The biaxial strain in the (001) plane required for a prescribed strain normal to the plane in NaCrN2 (I-42d)

This search targets a strain normal to the plane of 1.090 % (within 0.200 %) for NaCrN2 (I-42d) by varying the biaxial strain in the (001) plane. All runs use PBE in VASP 6.6.1. The settings available to me were -1.6, -0.8, +0.8 and +1.6 %, and I have no results in between.

A first calculation at +1.6 % results in -1.842 %. At this point my result was too low. It is known that a crystal that is stretched in a plane usually gets thinner across it, so the next setting I chose was +0.8 %, and it yielded -0.922 %. Drawing a straight line through the two most recent results, I place the target at about -0.95 %. The calculation at -0.8 %, the closest setting available, yields 0.952 %. This matches the target of 1.090 % within the tolerance, so I stopped the search after three runs.